**A survey of crystals that contain zirconium for a chosen effective hole mass**

Out of 12 crystals that contain zirconium, we look for a crystal whose effective hole mass comes to 0.57 mₑ, allowing 0.05 mₑ. Its effective hole mass is computed candidate by candidate with rev-vdW-DF2 in CP2K 2026.2.

Earlier calculations give the minimum direct gap of each candidate, and these values are listed in the table below.

```
candidate  structure  minimum direct gap (eV)
ZrIN            R-3m                      1.8
ZrPtS4          P2/m                      0.8
ZrHf3S8         C2/m                      0.9
ZrTiPb2O6       P4mm                      2.8
ZrHfSe4         P2/c                      0.5
ZrHf2S6        P-3m1                      1.5
ZrPtSe2S2       P2/m                      0.6
ZrWO5             Pm                      1.1
ZrSiGe4N8       C2/m                      0.6
ZrSiC2           R3m                      1.0
ZrPt2SnS8         P2                      1.2
Zr3SnO8         Amm2                      2.8
```

Among crystals that contain zirconium, a larger minimum direct gap has mostly gone together with a larger effective hole mass in earlier results, and the search uses this to decide which candidate to try. The search begins with ZrHf3S8, which yields 0.65 mₑ. Being above the target, the result points toward a smaller minimum direct gap, so we calculate ZrPtS4 (0.8 eV) and find 0.55 mₑ. This crystal is therefore the one the search was looking for.